Tuning the density of GaIn2P3 (P3m1) through the biaxial strain in the (0001) plane

Calculations with GFN1-xTB in tblite 0.8.0 locate the biaxial strain in the (0001) plane at which the density of GaIn2P3 (P3m1) comes to 4.344 g/cm³, accepting a deviation of 0.010 g/cm³. We compute this quantity only at -1, 0, +1 and +2 %.

A first calculation at +2 % gives 4.254 g/cm³. The value so far is too low. Since stretching a crystal usually lowers its density, the next run uses 0 %, which gives 4.365 g/cm³. With the target between the values at 0 % and +2 %, the next run goes to +1 %. It yields 4.309 g/cm³. The search ends without a match. Setting 0 % gives the closest result, 4.365 g/cm³, while the target of 4.344 g/cm³ falls between the values for 0 % and +1 %. Interpolating linearly, we estimate that the target corresponds to about +0.4 %.

The following table collects every run in the order we carried it out.

```
strain (%),density (g/cm³)
2,4.254
0,4.365
1,4.309
```